### Setting biaxial strain in the (10-10) plane to reach a chosen in-plane stress in ScInO3 (P6_3/mmc)

This brief records a search for the biaxial strain in the (10-10) plane that brings the in-plane stress of ScInO3 (P6_3/mmc) to 5.91 GPa, to within 0.70 GPa, using PBEsol as implemented in VASP. Only the settings -3, -1.5, +1.5 and +3 % are accessible to the calculations.

Starting at -3 %, the value obtained is -7.25 GPa. At this stage the result is too low. It is known that more stretching needs more tensile stress. The search therefore moves to +1.5 %, where the value is 3.15 GPa. On a linear estimate from the last two runs, about +2.7 % is required. The run at +3 %, closest to this, gives 6.01 GPa. With this result inside the tolerance, the search stops.

All runs are summarised in the following table in chronological order.

| strain (%) | in-plane stress (GPa) |
|---|---|
| -3 | -7.25 |
| 1.5 | 3.15 |
| 3 | 6.01 |